The task is to find, among 9 point defects in crystals that contain germanium, one with a maximum gap near the Fermi level of 2.234 eV ± 0.100 eV. The candidates are calculated one after another with r2SCAN in VASP.

The table below gives the distance to the site's neighbours of every candidate, taken from earlier calculations.

| candidate | crystal structure | defect | mean distance to neighbours (Å) |
|---|---|---|---|
| Ba2ZnGe2O7 | P-42_1m | Al-doped, cell of 24 atoms | 1.76 |
| Sr2GeS4 | P2_1/m | Pb-doped, cell of 28 atoms | 3.04 |
| MgGeP2 | I-42d | Al-doped, cell of 32 atoms | 2.35 |
| Si11Ge | Pmm2 | As-doped, cell of 24 atoms | 2.43 |
| SiGe3Sn2N8 | Pm | Bi-doped, cell of 28 atoms | 2.15 |
| HfGe3O8 | Cmmm | 6.25% N | 1.97 |
| Ge3Sb2O9 | – | Al-doped, sheet, cell of 28 atoms | 1.75 |
| Si7Ge4Sn | Cm | In-doped, cell of 36 atoms | 2.53 |
| Si5GeSnC5 | R3 | In-doped, cell of 24 atoms | 2.16 |

For point defects in crystals that contain germanium, earlier results suggest that a larger distance to the site's neighbours usually comes with a smaller maximum gap near the Fermi level, so the choice follows that trend.

For Al-doped MgGeP2, chosen first, the result is 1.751 eV. This is too low, so a crystal with a smaller distance to the site's neighbours is taken next: In-doped Si5GeSnC5, with 2.16 Å. It gives 1.321 eV. The rule of thumb fails for In-doped Si5GeSnC5, whose result moved away from the target. The distance to the site's neighbours is a guide, not a complete description, and further candidates are needed. Since the value falls short of the target, we turn to a crystal with a smaller distance to the site's neighbours, HfGe3O8 with 6.25% N (1.97 Å). Its result is 2.254 eV. This crystal is the one sought, and the search ends.